For CoPtO2 (R-3m), we search for the pressure at which the Fermi velocity equals 6.323 ×10⁵ m/s within 0.030 ×10⁵ m/s. All runs use PBEsol in CP2K. The set of possible settings consists of 0, 5, 10 and 15 GPa and nothing in between.

We start at 0 GPa and obtain 5.902 ×10⁵ m/s. We start at the end of the available settings, and the value comes out too low. The remaining settings all lie on one side, so we take 5 GPa next and find 6.123 ×10⁵ m/s.

A linear estimate puts the target at about 9.5 GPa. The closest available setting is 10 GPa, which yields 6.340 ×10⁵ m/s. With this run the target 6.323 ×10⁵ m/s is met within the tolerance. The search is complete after three runs.

The following table collects the runs in the sequence in which they are carried out.

| pressure (GPa) | mean Fermi velocity (×10⁵ m/s) |
|---|---|
| 0 | 5.902 |
| 5 | 6.123 |
| 10 | 6.340 |